Objective: an elastic constant C44 of 65.0 GPa ± 3.0 GPa among 16 crystals of three elements. Method: LDA in GPAW 26.7.0, one candidate per run. For each candidate, the volume per atom from earlier calculations is as follows.

| candidate | structure | volume per atom (Å³) |
|---|---|---|
| CdPb2Se3 | P-3m1 | 25.3 |
| KLaO2 | R-3m | 17.5 |
| Mg3TeS2 | P3m1 | 24.9 |
| YCdPb | half-Heusler | 26.6 |
| Li2InAg | F-43m | 16.3 |
| ZrRhAs | half-Heusler | 18.0 |
| TiTaCu2 | Heusler | 13.9 |
| Fe2CoGe | F-43m | 10.8 |
| In3AsP2 | P3m1 | 25.4 |
| HgCdSe2 | P-4m2 | 27.5 |
| InBSb2 | P-4m2 | 24.4 |
| BaLiAs | P6_3/mmc | 25.7 |
| Ga2NiRu | P4/mmm | 12.4 |
| WMoSe4 | P-6m2 | 19.4 |
| CsCaCl3 | cubic perovskite | 28.9 |
| GaInSb2 | P-4m2 | 30.3 |

Among crystals of three elements, a larger volume per atom has mostly gone with a lower elastic constant C44 in earlier results, and the search uses this to choose the next candidate.

1. First candidate: Fe2CoGe. Calculated elastic constant C44: 143.7 GPa.
2. Too high. Moving to a larger volume per atom, InBSb2 (24.4 Å³) is calculated and yields 40.2 GPa.
3. Fitting a straight line to the last two results gives a volume per atom near 21.1 Å³. WMoSe4, with 19.4 Å³, is closest among those left and returns 21.4 GPa.
4. Contrary to the guiding rule, WMoSe4 is further from the target. Other factors besides volume per atom are involved, and the search goes on. Since the result is below target, Ga2NiRu is chosen for its smaller volume per atom of 12.4 Å³. It gives 93.8 GPa.
5. Linear estimate from the last two points: volume per atom about 15.2 Å³. The closest remaining candidate is Li2InAg, at 16.3 Å³, which yields 44.9 GPa.
6. By a linear estimate the target corresponds to a volume per atom of about 14.7 Å³. The nearest remaining candidate, TiTaCu2 (13.9 Å³), gives 65.4 GPa.

That matches the target of 65.0 GPa, so this crystal is the one sought. The search is complete after six runs.